## Crystals that contain lead with a given volume per atom

Target: a volume per atom of 22.3 Å³ (within 0.7 Å³) among 14 crystals that contain lead. Candidates are calculated one at a time with PBE using Quantum ESPRESSO. The mean atomic mass is already known for each candidate:

```
candidate    structure  mean atomic mass (u)
BaSrPb2O6       P4/mmm                  73.5
SiPbO4           F-43m                  49.9
GePbBr4           C2/m                  99.9
RuPbS4            Cmmm                  72.8
Sc2ZrPbO6       Pmn2_1                  48.4
PbSbBrO2          I4mm                  88.2
CoRePb2O6         I4/m                  75.6
GaPb         NiAs type                 138.5
SiGePb4         P4/mmm                 154.9
Li2MgPbP2O8        P-3                  31.1
Si3Ge3PbC          R3m                  65.2
Ge2PbS3          P-3m1                  74.8
Pb6SeS5           P2/m                 123.5
SrSnPb2         P4/mmm                 155.2
```

Among crystals that contain lead, a higher mean atomic mass has mostly gone with a larger volume per atom in earlier results. The choice of the next candidate relies on this, within crystals that contain lead only.

A first calculation for SiGePb4 yields 30.7 Å³.

Above target, so a lower mean atomic mass is needed. Pb6SeS5, at 123.5 u, gives 27.5 Å³.

By linear estimate from the last two results, the target lies near a mean atomic mass of 72.5 u. The closest remaining candidate, RuPbS4 at 72.8 u, gives 22.7 Å³.

With this result the crystal meets the target of 22.3 Å³, after three runs in all.